Screening crystals of space group P3m1 by minimum direct gap

A minimum direct gap of 4.6 eV, to within 0.1 eV, is wanted from among 11 crystals of space group P3m1. The minimum direct gap is worked out in GPAW with MS2, one crystal at a time. Before these calculations, each structure was relaxed using r2SCAN.

Below are the candidates and their already known mean atomic mass.

```
candidate,mean atomic mass (u)
Zn5Hg3SeS7,77.0
Al5GaN6,24.1
Al3GaIn2Sb6,92.6
SiC5,14.7
Al3GaIn2As6,69.2
Al5BN6,19.1
Al2SbP,51.7
AlB2SbP2,38.7
GaB2N3,22.2
Al3GaIn2N6,38.7
Al3GaIn2P6,47.2
```

Earlier results suggest a rule for crystals of space group P3m1. Those with a higher mean atomic mass mostly show a smaller minimum direct gap, and the next candidate is picked accordingly.

The first candidate is Al3GaIn2Sb6, with a minimum direct gap of 0.2 eV. Below the target, so the search moves to a lower mean atomic mass. Al5BN6, with 19.1 u, gives 4.6 eV. Having found the crystal that meets the target, the search stops after two runs.